Finding the share of Ca replaced by Mg that gives Ca4LiB3N6 (Im-3m) the wanted mean nearest-neighbour distance

At which share of Ca replaced by Mg does the mean nearest-neighbour distance of Ca4LiB3N6 (Im-3m) come to 1.676 Å, within 0.004 Å? We answer this with calculations using PET-OMat-S in UPET 0.3.1. The settings available for the runs were 0, 25, 50, 75 and 100 %, and no others.

The first run, at 0 %, gives 1.753 Å. With the first run at an extreme setting and its value too high, every remaining setting lies on one side of it. Of these, we take 25 % next, and it gives 1.732 Å.

A straight line through the last two runs reaches the target at about 92 %. The nearest available setting is 100 %, which gives 1.674 Å. Since the result now agrees with the target within the tolerance, no further runs are needed.